Our goal is a minimum direct gap of 5.250 eV for NaLiNb2O6 (R3), within 0.007 eV, and the setting we can change is the biaxial strain in the (0001) plane. We find it by running HSE06@PBE calculations in GPAW 26.7.0. Before these calculations, the crystal structures had been relaxed with PBEsol. We cannot choose any setting we like here. The only ones we can run are -3.6, -2.4, -1.2 and 0 %.

The first run, at 0 %, gives 5.098 eV. With −2.4 %, the next run gives 5.204 eV. We chose this setting because the first run, made at one end of the range, gave a value that was too low, which leaves only the settings on one side. The last two runs define a straight line, and that line reaches the target near −3.4 %. The closest setting on offer is −3.6 %. It gives 5.246 eV. With 5.246 eV at −3.6 %, we have met the target of 5.250 eV. The search took three runs.